## Finding a crystal with a target minimum direct gap among crystals that contain lithium

Using Quantum ESPRESSO 7.5 with PBE+D3, we calculate the minimum direct gap of 9 crystals that contain lithium one by one until one comes to 4.3 eV, within 0.2 eV. Structures used here come from earlier relaxations with PBE. The table below lists the mean atomic mass of each candidate, which is already known:

```
candidate   structure  mean atomic mass (u)
Li2ZnCdP2       P-4m2                 42.27
Li3PO4         Pmn2_1                 14.47
NaLi7O4         P-43m                 11.30
CsLiS2           P3m1                 50.99
LiSiNO         Pca2_1                 16.26
Na2LiBr2Cl       P3m1                 41.36
Li2BrCl          R-3m                 32.31
NaLiS2           P3m1                 23.51
Na7LiB4O10         P1                 16.87
```

In earlier results for crystals that contain lithium, the mean atomic mass and the minimum direct gap mostly moved in opposite directions, with a higher mean atomic mass matching a smaller minimum direct gap. This informs which candidate comes next.

The calculation for CsLiS2, the first candidate, yields a minimum direct gap of 1.3 eV.

Since the value is below the target, we turn to Li2BrCl, with a lower mean atomic mass of 32.31 u. It returns 5.0 eV.

To bring the value down, the next candidate has a higher mean atomic mass. This is Na2LiBr2Cl at 41.36 u, giving 4.3 eV.

This crystal falls within the tolerance and is therefore the match. The search took three runs.